Adjustment of pressure to reach a set shortest interatomic distance for Y (hcp)

For Y (hcp), the pressure giving a shortest interatomic distance of 2.846 Å, to within 0.040 Å, was sought through a series of calculations with PBE in the unnamed plane-wave code. Only the settings -1, 0, 3, 7, 15, 30, 50, 75 and 100 GPa were open to calculation.

The run at 100 GPa came first and gave 2.720 Å. 50 GPa was tried next and gave 2.975 Å. It had been chosen because the value was too low and because pressure usually brings the atoms closer together. The straight line through the two most recent results crossed the target near 75.3 GPa. At 75 GPa, the nearest available setting, the result was 2.822 Å. This met the tolerance, and the search stopped after three runs.